**Crystals of three elements: search for a prescribed entropy at 298 K**

From a set of 12 crystals of three elements, a crystal with an entropy at 298 K of 34.04 J/(K·mol of atoms) is sought, with a tolerance of 0.70 J/(K·mol of atoms). The entropy at 298 K is computed for one candidate at a time using PBEsol in VASP. For all candidates, the mean nearest-neighbour distance has already been calculated. The values are collected below.

| candidate | mean nearest-neighbour distance (Å) |
|---|---|
| NaYO2 (R-3m) | 2.3358 |
| Na2IBr (P4/mmm) | 3.0848 |
| ZrInNi2 (Heusler) | 2.6983 |
| Mg3ZnS4 (P-43m) | 2.3805 |
| ZrHfN2 (P-6m2) | 2.2565 |
| KNbO2 (P6_3/mmc) | 2.2574 |
| MgZnF4 (I4_1md) | 1.9996 |
| LiAlTe2 (I-42d) | 2.6529 |
| ScCo2Si2 (I4/mmm) | 2.3524 |
| Mg2PI (R-3m) | 2.7302 |
| Ga2SbP (P-4m2) | 2.4583 |
| HfTa3C4 (Pm-3m) | 2.2384 |

Earlier results for crystals of three elements show that those with a larger mean nearest-neighbour distance mostly have a higher entropy at 298 K. This relation is used to guide the choice of candidates.

Starting with ZrHfN2, the result obtained is 18.84 J/(K·mol of atoms).

Since the result falls short of the target, the next candidate should have a larger mean nearest-neighbour distance. Mg2PI, at 2.7302 Å, is selected and yields 34.42 J/(K·mol of atoms).

The target of 34.04 J/(K·mol of atoms) is met by Mg2PI, which gives 34.42 J/(K·mol of atoms). In total, two runs were required.